We want to find the strain along [001] under uniaxial stress at which the volume per atom of Sn4SeS7 (Cm) reaches 22.83 Å³, within 0.02 Å³. To answer this, we run PBE+D3(BJ) calculations in VASP. Keep in mind that runs are possible at -2, -1, 0, +1 and +2 % and at no other settings.

A first run at −2 % gives a value of 22.74 Å³. We know that stretching a crystal usually gives it more volume. With the current value too low, this points to 0 % as the next setting, and the run there gives 22.93 Å³.

If we draw a straight line through the last two results, it meets the target near −1.1 %. We therefore run at −1 %, the closest available setting, and obtain 22.83 Å³. The result is within the tolerance of the target value, so no further runs are needed. In total the search took three runs.